# Screening point defects in crystals that contain silicon for a target substitution energy

Which of 16 point defects in crystals that contain silicon has a substitution energy of 6.0 eV, within 0.2 eV? The candidates are calculated one by one with SevenNet-0+D3(BJ) in SevenNet 0.13.0.

The table below gives, for each candidate, the change in volume per atom from earlier calculations.

| candidate | crystal structure | defect | change in volume (%) |
|---|---|---|---|
| CaMgSi2O6 | C2/c | Bi-doped, cell of 40 atoms | 6.187 |
| CrSi2 | P6_422 | P-doped, cell of 27 atoms | -0.632 |
| SiSn | zinc blende | Ga-doped, cell of 32 atoms | -1.676 |
| SiGeO4 | Cmmm | Cl-doped, cell of 24 atoms | 13.711 |
| MgZnSi2O6 | R3 | Ga-doped, cell of 40 atoms | -0.105 |
| TiSi2O6 | C2 | N-doped, cell of 36 atoms | 0.612 |
| Si5GeN8 | Pm | O-doped, cell of 42 atoms | 0.058 |
| Al2SiO5 | Pnma | F-doped, cell of 32 atoms | 1.025 |
| Mg2SiSnN4 | I-4 | Cu-doped, cell of 32 atoms | -0.589 |
| Si3Ge3N8 | Pm | C-doped, cell of 28 atoms | 1.362 |
| ZrSiTe | P4/nmm | P-doped, cell of 48 atoms | -1.157 |
| WMoSi4 | P2 | Nb-doped, cell of 36 atoms | 0.735 |
| SiGe4Sn | P3m1 | N-doped, cell of 36 atoms | -3.354 |
| HfSiC2 | P3m1 | Ga-doped, cell of 32 atoms | 1.399 |
| Si2Ge2SnC | P3m1 | Sb-doped, cell of 24 atoms | 1.712 |
| SiO2 | I4_1/amd | Ge-doped, cell of 30 atoms | 2.582 |

Within point defects in crystals that contain silicon, earlier results show a higher substitution energy mostly accompanying a larger change in volume per atom, which guides the selection.

The first crystal calculated is F-doped Al2SiO5, with the result 1.9 eV.

The result lies below the target. Moving to a larger change in volume per atom, the next candidate is Bi-doped CaMgSi2O6, at 6.187 %, and it gives 6.0 eV.

This crystal is the one looked for, and no further candidates need to be examined.